## Finding the biaxial strain in the (001) plane that gives TaAs (I4_1md) a chosen volume per atom

Calculations with PET-OMat-S in UPET are used to find at which biaxial strain in the (001) plane the volume per atom of TaAs (I4_1md) equals 17.948 Å³, within 0.020 Å³. Calculations are available only at -0.8, 0, +0.8 and +1.6 %.

A first run at 0 % yields 17.637 Å³. The value found up to this point is too low. Stretching a crystal usually gives it more volume, so the search moves to +0.8 %, where the result is 17.786 Å³.

Drawing a straight line through the last two results puts the target near +1.67 %. The run is made at +1.6 %, the nearest available setting, and gives 17.936 Å³. This meets the target of 17.948 Å³ within the tolerance, which ends the search.

Each of the runs described so far appears in the table below, in the order in which it was carried out.

| strain (%) | volume per atom (Å³) |
|---|---|
| 0 | 17.637 |
| 0.8 | 17.786 |
| 1.6 | 17.936 |